Which strain along [001] under uniaxial stress brings the transverse strain of Al3Fe5 (Cmmm) to a set value?

You vary the strain along [001] under uniaxial stress for Al3Fe5 (Cmmm) until its transverse strain comes to 0.362 % within 0.040 %. The calculations run in UPET 0.3.1 with PET-OMat-S. Only the settings -1.5, -0.75, +0.75 and +1.5 % are available for runs.

At +1.5 %, the first calculation yields -0.322 %. The current value is too low. From physics we know that a crystal that is stretched in one direction usually shrinks across it, so -0.75 % is the sensible next choice. It yields 0.180 %.

The last two runs, joined by a straight line, suggest about -1.57 %. The closest available choice is -1.5 %, and it yields 0.387 %. With this result the search is complete.

For reference, the table below repeats each run from this section in the order in which it was performed.

```
strain (%)  transverse strain (%)
1.5                        -0.322
-0.75                       0.180
-1.5                        0.387
```